The aim is a band gap of 2.62 eV (tolerance 0.04 eV) for ScAl2InO6 (R3), to be reached by adjusting the share of Al replaced by Ga. All runs are carried out with Quantum ESPRESSO at the PBE level. The available settings are restricted to 0, 25, 50, 75 and 100 %.

A first calculation is made at 50 %, with the result 3.18 eV. Too high a value is obtained, and with one run alone the direction cannot be judged. A second run at 0 % gives 3.43 eV. The direction was wrong, and the setting is therefore moved to the other side, to 75 %. This gives 2.82 eV. A linear estimate from the last two results places the target near 100 %. The closest setting available is 100 %, which yields 2.62 eV. Agreement with the target within the tolerance is reached, and the search is closed, four runs having been made.